### Screening crystals of space group Pmm2 for a given formation energy

Which of 8 crystals of space group Pmm2 has a formation energy of −1.86 eV/atom, within 0.08 eV/atom? We compute the formation energy one candidate at a time with LDA in SIESTA.

The table lists the mean nearest-neighbour distance of each candidate, taken from earlier calculations.

| candidate | mean nearest-neighbour distance (Å) |
|---|---|
| InAu5 | 2.84 |
| MgSnI2O2 | 2.35 |
| AlGaSbP | 2.45 |
| InCu5 | 2.46 |
| TaPb2BiO6 | 2.08 |
| InAg5 | 2.82 |
| In3Sb | 3.16 |
| ZrHfV2Si2Ge2 | 2.62 |

Earlier results show that, for crystals of space group Pmm2, the formation energy is mostly higher when the mean nearest-neighbour distance is larger. This guides which candidate comes next.

1. First up is InAu5: −0.04 eV/atom.
2. Above the target, hence TaPb2BiO6 next, whose mean nearest-neighbour distance of 2.08 Å is smaller. Result: −1.99 eV/atom.
3. Below the target, hence MgSnI2O2 next, whose mean nearest-neighbour distance of 2.35 Å is larger. Result: −1.84 eV/atom.

The result is within tolerance, so this is the crystal sought, and the search ends after three runs.